The goal is a minimum direct gap of 1.958 eV, within 0.100 eV, among 11 crystals of three elements. Each candidate is calculated in turn, using PBE+U in VASP 6.6.1. Geometries were relaxed with PBEsol before the runs reported here.

Each candidate's mean atomic mass is known beforehand and given below.

```json
[
  {"candidate": "ZrHf3O8", "structure": "Cmmm", "mean atomic mass (u)": 62.9},
  {"candidate": "YIn3O6", "structure": "R3", "mean atomic mass (u)": 52.9},
  {"candidate": "ZnGeO3", "structure": "R-3", "mean atomic mass (u)": 37.2},
  {"candidate": "ZrTi3O8", "structure": "Cmmm", "mean atomic mass (u)": 30.2},
  {"candidate": "Zn2SeS", "structure": "Pmn2_1", "mean atomic mass (u)": 60.4},
  {"candidate": "LaCuS2", "structure": "P2_1/c", "mean atomic mass (u)": 66.6},
  {"candidate": "MgZn2O3", "structure": "Imm2", "mean atomic mass (u)": 33.8},
  {"candidate": "ScTlSe2", "structure": "R-3m", "mean atomic mass (u)": 101.8},
  {"candidate": "ZrHfS4", "structure": "P2_1/m", "mean atomic mass (u)": 66.3},
  {"candidate": "Si3SnO8", "structure": "Cmmm", "mean atomic mass (u)": 27.6},
  {"candidate": "InCuSe2", "structure": "I-42d", "mean atomic mass (u)": 84.1}
]
```

The choice is guided by earlier results for crystals of three elements: where the mean atomic mass is higher, the minimum direct gap is mostly smaller.

The first candidate is InCuSe2, with a minimum direct gap of 0.295 eV.

The value lies below the target. Next is YIn3O6, whose mean atomic mass of 52.9 u is lower, and it gives 2.203 eV.

A linear estimate based on the last two results gives a mean atomic mass of about 56.9 u. Of the remaining crystals, Zn2SeS is closest at 60.4 u, and its result is 1.928 eV.

With this result, the crystal that was looked for is found after three runs.